# Finding the thickness of a film with (110) faces that gives RbAu (CsCl type) a chosen minimum direct gap

Calculations with PBE in the unnamed plane-wave code are used to find out at which thickness of a film with (110) faces the minimum direct gap of RbAu (CsCl type) equals 0.83 eV, within 0.02 eV. Only the following settings are available for runs: 8.9, 11.9, 14.8 and 17.8 Å.

A first calculation at 8.9 Å yields 1.19 eV. The result at the extreme setting exceeds the target, which leaves settings on a single side. Of these, 14.8 Å is the next to run, and it returns 0.84 eV. This result is close enough to the target of 0.83 eV, and we stop here after two runs.